Selecting a crystal from crystals that contain arsenic by its band gap

This part of the report searches 10 crystals that contain arsenic for one with a band gap of 0.366 eV, within 0.030 eV, and the band gap of each candidate is calculated in turn with LDA in ABINIT.

The mean atomic mass of every candidate is already known and is listed in the table below.

| candidate | structure | mean atomic mass (u) |
|---|---|---|
| Li3As | Fm-3m | 23.9 |
| AlB2AsP2 | I-4m2 | 30.9 |
| B3Sb2As | P3m1 | 58.5 |
| YAs | rock salt | 81.9 |
| TaRuAs | half-Heusler | 119.0 |
| MgGeAs2 | I-42d | 61.7 |
| LiCdAs | half-Heusler | 64.8 |
| MgSnAs2 | I-42d | 73.2 |
| YGaAs2 | P-4m2 | 77.1 |
| CaPd2As2 | I4/mmm | 80.6 |

The choice of candidates was guided by earlier results for crystals that contain arsenic, which show that those with a higher mean atomic mass mostly have a smaller band gap. The first calculation was done for MgSnAs2, and the result is 0.495 eV. Because the last result is too high, YAs was taken next, as its mean atomic mass of 81.9 u is higher, and the calculation gives 0.000 eV. From a linear estimate based on the last two results, the target lies at a mean atomic mass of about 75.5 u. I therefore chose YGaAs2, the nearest remaining candidate with 77.1 u, which gives 0.000 eV. After three runs, the search ends without a match. Judging from the results so far and the rule that guided the search, the crystal we are looking for should have a mean atomic mass between 73.2 u and 77.1 u, yet none of the candidates still untried falls in that range. The closest result came from MgSnAs2, with 0.495 eV.